The pressure at which TaP (I4_1md) reaches a target Poisson's ratio

The aim is to find the pressure at which the Poisson's ratio of TaP (I4_1md) reaches 0.274, to within 0.001. The Poisson's ratio is calculated with PBEsol in VASP 6.6.1. Calculations are available only at the following settings: 0, 2, 4 and 8 GPa.

Starting at 0 GPa, the result is 0.266. The search proceeds to 4 GPa and obtains 0.274. This follows from the first run, made at the edge of the range, having returned too low a value, which left only one side to explore. That is close enough to 0.274, and no further runs are made. In total two runs were needed.